## Selecting among crystals of three elements by band gap

The search asks which of 13 crystals of three elements has a band gap of 4.8 eV, within 0.2 eV. The band gap is calculated with PBE+D3(BJ) in Quantum ESPRESSO, one candidate at a time. The calculations start from crystal structures that had previously been relaxed with PBE. The following table lists the candidates together with their mean atomic masses, which were available beforehand.

| candidate | structure | mean atomic mass (u) |
|---|---|---|
| NaAlO2 | R-3m | 20 |
| Si3GeO8 | C2 | 24 |
| LaIO | P4/nmm | 94 |
| AlAgO2 | R-3m | 42 |
| LuAlO3 | Cm | 50 |
| Na3BrCl2 | P-6m2 | 37 |
| Al2InP3 | Pmm2 | 44 |
| CuBiTe2 | R3m | 132 |
| GaSbP2 | P3m1 | 63 |
| BaZnO2 | P3_121 | 59 |
| Na3I2Br | P-3m1 | 67 |
| Bi2SeO2 | I4/mmm | 106 |
| Rb3I2Br | P-3m1 | 98 |

In earlier results for crystals of three elements, a smaller band gap mostly appears together with a higher mean atomic mass, and the search used this relation to decide which candidates to calculate.

A first calculation, for LaIO, returns 3.4 eV. To bring the value up, the search turns to Na3I2Br, which has a lower mean atomic mass of 67 u. Its result is 3.4 eV. Being below the target, this calls for a lower mean atomic mass. The next candidate is therefore AlAgO2, whose mean atomic mass of 42 u leads to 0.8 eV. With AlAgO2, the result moved the wrong way despite the rule of thumb, so other factors besides the mean atomic mass play a part. The search is continued. Being below the target, this calls for a lower mean atomic mass. The next candidate is therefore NaAlO2, whose mean atomic mass of 20 u leads to 4.7 eV. This crystal is the one that was looked for, and the search stopped here.